The task is to identify which of 12 crystals of three elements has a band gap of 4.0 eV within 0.2 eV. Candidates are calculated one after another with HSE06@PBE, using GPAW 26.7.0. All calculations were performed on structures previously relaxed with PBEsol. The following table gives the known mean atomic mass of each candidate.

```
candidate,mean atomic mass (u)
CsNbF6 (R-3),42.5
Ga2HgS4 (I-4),66.9
Ba2IN (R-3m),103.9
ZnGeP2 (I-42d),50.0
Zn4Te3O (Cm),82.5
BaPO3 (P2_1/c),43.3
BaZrO3 (cubic perovskite),55.3
YInN2 (Cmmm),57.9
La4Zr3O12 (R-3),53.8
Li2PtH4 (I4/mmm),30.4
LuAlO3 (I4/mcm),50.0
Ga2SnO4 (Ama2),46.0
```

The choice of the next candidate was guided by earlier results for crystals of three elements, according to which the band gap mostly falls as the mean atomic mass rises.

The first candidate is Ba2IN, for which a band gap of 2.0 eV is obtained. This result is too low, so a crystal with a lower mean atomic mass is taken next: Zn4Te3O, with a mean atomic mass of 82.5 u. It gives 1.8 eV. The result for Zn4Te3O departs from the target despite the rule of thumb. Since the mean atomic mass is evidently not all that matters, the search is continued with the remaining candidates. As the value falls short of the target, a candidate with a lower mean atomic mass is chosen, namely Ga2HgS4 (66.9 u), which yields 2.7 eV. A straight line through the last two results places the target at a mean atomic mass of about 44.4 u. Of the remaining candidates, BaPO3 (43.3 u) comes closest and gives 6.6 eV. From a linear estimate, a mean atomic mass of about 59.0 u is expected to give the target. The calculation is therefore performed for YInN2 (57.9 u), the closest remaining candidate, giving 1.7 eV. Since the value is too low, the search moves to a lower mean atomic mass. For Ga2SnO4, with 46.0 u, 4.1 eV is obtained. As this value lies within the tolerance of the target, the search among the crystals was concluded with this candidate.